The question was at which strain along [001] under uniaxial stress the mean nearest-neighbour distance of Co2PdPtSi2 (P-4m2) comes to 2.3646 Å, within 0.0010 Å. I answered it by calculations with PBE in Quantum ESPRESSO. The calculations can only be carried out at 0, +1.5, +3 and +4.5 %, so the answer is limited to these settings.

I began at 0 %, which gave 2.3497 Å. With the result too low, I relied on the fact that stretching a crystal usually moves its atoms apart. That points towards +1.5 %, which gave 2.3551 Å.

On a straight line through the two latest runs, the target falls at about +4.1 %. The run at +4.5 %, the closest available, gave 2.3668 Å. The target therefore lies between the results at +1.5 % and +4.5 %, so the next run was at +3 %, between the two. It gave 2.3607 Å. No setting meets the requirement. The target of 2.3646 Å lies between the results for +3 % and +4.5 %, which are neighbouring settings, but neither result is within the tolerance. The closer of the two is +4.5 %, with 2.3668 Å. A straight line between the two results reaches 2.3646 Å at about +4.0 %.